**The elastic constant C11 of crystals that contain lithium and the search for a target value**

The aim is to find which of 10 crystals that contain lithium has an elastic constant C11 of 29.00 GPa, within 5.00 GPa. The elastic constant C11 is calculated for one candidate at a time with SevenNet-0 in SevenNet. Earlier calculations provide the formation energy of each candidate, as listed below.

| candidate | structure | formation energy (eV/atom) |
|---|---|---|
| LiLaSb2 | P4/nmm | -0.9245 |
| Li7HfO6 | R3 | -2.1526 |
| LiI3O8 | P-4 | -0.6415 |
| KLiTa2O6 | R3 | -2.6741 |
| CaLi4CdSn2 | R-3m | -0.4179 |
| Li4TaNb2BiO12 | R3 | -2.2351 |
| LiScTe2 | R3m | -1.0097 |
| Li6Ga5Cd | P3m1 | -0.3110 |
| LiErAg2 | P4/mmm | -0.2268 |
| Li2NbBiO6 | R-3 | -1.8348 |

Earlier results for crystals that contain lithium show that those with a higher formation energy mostly have a lower elastic constant C11. This was used to guide the choice of the next candidate. The first calculation, for Li7HfO6, gives 125.16 GPa. Since the value is too high, the next candidate is LiI3O8, with a higher formation energy of -0.6415 eV/atom. Its result is 29.16 GPa. The search stopped here, since this crystal gives the required value within the tolerance.